# Ni3PtSi3Ge (Pm): adjusting pressure to reach a chosen density

Task for Ni3PtSi3Ge (Pm): tune the pressure until the density hits 8.56 g/cm³, within 0.02 g/cm³. All runs use PBE in CP2K. The only settings we can calculate are 0, 3, 6 and 9 GPa.

At 0 GPa the calculation returns 8.14 g/cm³. So far the value is too low, and pressure raises the density. This points to 6 GPa as the next setting. It gives 8.43 g/cm³. From the last two runs a straight line gives roughly 8.7 GPa. We take 9 GPa as the nearest setting. Result: 8.56 g/cm³. The result falls within the tolerance, and the search ends.